A transverse speed of sound of 3.2 km/s, to within 0.1 km/s, is wanted from among 12 crystals that contain tin. The transverse speed of sound is worked out in CP2K with PBE, one crystal at a time.

Earlier calculations give the volume per atom of each candidate, as listed below.

```
candidate         structure  volume per atom (Å³)
GeSnO4                F-43m                  25.3
Ag3Sn            Cu3Au type                  19.8
InAuSn2               P-3m1                  27.8
GeSnSeS              P4/mmm                  24.5
ZrSnO3     cubic perovskite                  14.7
GeSn            zinc blende                  30.2
SnPb3                   R3m                  42.3
Si3Sn5                P-43m                  30.3
SnPb4Te5             I4/mmm                  35.0
Si5Ge6Sn                 C2                  23.3
Ca6SnPbO2             Fm-3m                  23.4
Sr2TiSnO6             Fm-3m                  13.2
```

Among crystals that contain tin, a larger volume per atom has mostly gone with a lower transverse speed of sound in earlier results. The search uses this as a guide, within crystals that contain tin.

SnPb4Te5 is calculated first and gives 1.8 km/s. The result falls short. Choosing a smaller volume per atom leads to Ca6SnPbO2 (23.4 Å³), which gives 3.2 km/s. The crystal matches the target of 3.2 km/s, so no further crystals need checking.